The task is to find, among 12 crystals of two elements, one with an extinction coefficient at 589 nm of 1.47, give or take 0.06. Each candidate is calculated in turn with rev-vdW-DF2 in VASP 6.6.1. Each candidate's minimum direct gap is already known from past calculations. The table gathers them in one place.

| candidate | minimum direct gap (eV) |
|---|---|
| MoSe2 (P6_3/mmc) | 1.416 |
| CO2 (Cmce) | 6.868 |
| PbO (Pbcm) | 2.211 |
| SiSe2 (CdI2 type) | 1.065 |
| Sb2S3 (Pnma) | 1.222 |
| WSe2 (P6_3/mmc) | 1.516 |
| Se2C (Cmce) | 1.884 |
| RuO4 (C2/c) | 2.394 |
| ZrS2 (CdI2 type) | 1.450 |
| SiO2 (CdI2 type) | 6.223 |
| MoO3 (P2_1/m) | 2.636 |
| SiS2 (CdI2 type) | 1.940 |

The choice of candidates draws on a trend seen in crystals of two elements. There, a larger minimum direct gap mostly goes with a lower extinction coefficient at 589 nm. The first calculation is for Se2C. It yields 0.22. That is too low, so the next candidate should have a smaller minimum direct gap. The choice is Sb2S3, whose minimum direct gap is 1.222 eV. It gives 1.51. The result falls within the tolerance. This is the crystal the search set out to find.